## Locating a required band gap among crystals of space group Cmc2_1

Task: search 14 crystals of space group Cmc2_1 for a band gap of 0.947 eV within 0.100 eV, running HSE06 in VASP 6.6.1 for one candidate at a time. The geometries come from an earlier relaxation with another method, PBE.

Each candidate's mean atomic mass is available from the start:

| candidate | mean atomic mass (u) |
|---|---|
| Al2GaAs3 | 58.1 |
| Sc2ZrHfO7 | 42.9 |
| MgZn2O3 | 33.8 |
| AlIn2N3 | 49.8 |
| Cs2Se3 | 100.5 |
| Si2N2O | 20.0 |
| Ti2N2O | 27.9 |
| Si2P2O | 26.8 |
| Al3As2P | 43.6 |
| Ti2SN2 | 31.2 |
| Sc2ZrGeO7 | 33.3 |
| K2Se3 | 63.0 |
| HfSiTe4 | 119.5 |
| CsKSe3 | 81.8 |

Earlier results for crystals of space group Cmc2_1 show that a higher mean atomic mass mostly goes with a smaller band gap. This guides the choice.

We start with Ti2SN2: 2.150 eV.

This is too high, so a crystal with a higher mean atomic mass comes next: Al2GaAs3, with a mean atomic mass of 58.1 u. It gives 2.016 eV.

Since the value is too high, CsKSe3 follows, its mean atomic mass being higher at 81.8 u. It yields 1.679 eV.

The result is above the target, so we move to a higher mean atomic mass and take Cs2Se3, at 100.5 u. Result: 1.671 eV.

Too high, so the next pick has a higher mean atomic mass: HfSiTe4, 119.5 u, giving 1.002 eV.

This is the crystal sought, found after five runs.